Calculations with PBEsol in GPAW 26.7.0 were made, one candidate at a time, to find which of 12 crystals of two elements had a maximum zone-centre phonon frequency without LO shift of 383.71 cm⁻¹ within 20.00 cm⁻¹. The table below lists the bulk modulus of each candidate, taken from earlier calculations.

| candidate | bulk modulus (GPa) |
|---|---|
| MgTe (wurtzite) | 36 |
| ZnO (rock salt) | 190 |
| Al2Cd (Immm) | 70 |
| WSi2 (P6_222) | 235 |
| Al7Ru (Cmmm) | 116 |
| MgPb3 (Cu3Au type) | 47 |
| BN (wurtzite) | 388 |
| SrHg (CsCl type) | 33 |
| K2Se (antifluorite) | 18 |
| Li5Al4 (P-3m1) | 44 |
| HfAl2 (cubic Laves) | 125 |
| SiGe (Pmma) | 82 |

The choice was guided by earlier results for crystals of two elements, in which a higher bulk modulus mostly went with a higher maximum zone-centre phonon frequency without LO shift.

The first candidate was SrHg, with a maximum zone-centre phonon frequency without LO shift of 91.35 cm⁻¹. Since the value fell short of the target, HfAl2, with its higher bulk modulus of 125 GPa, was taken next, giving 500.97 cm⁻¹. Since the value exceeded the target, SiGe, with its lower bulk modulus of 82 GPa, was taken next, giving 479.72 cm⁻¹. The result was too high. Next came Li5Al4, with a lower bulk modulus of 44 GPa, which gave 396.05 cm⁻¹. That result was within the tolerance, and the search among the crystals ended with this one.